I want to know at which pressure the volume per atom of Lu2BiN (P4/nmm) reaches 21.0 Å³, within 0.1 Å³. I answer this with HISS calculations in the unnamed code. The available runs cover 0, 2, 4 and 8 GPa and nothing in between.

The run at 2 GPa comes out at 21.4 Å³. At this point the value was too high, and it is known that pressure lowers the volume per atom. Following that, I tried 4 GPa, which gave 21.0 Å³. This lies close enough to the target of 21.0 Å³, and I stopped after two runs.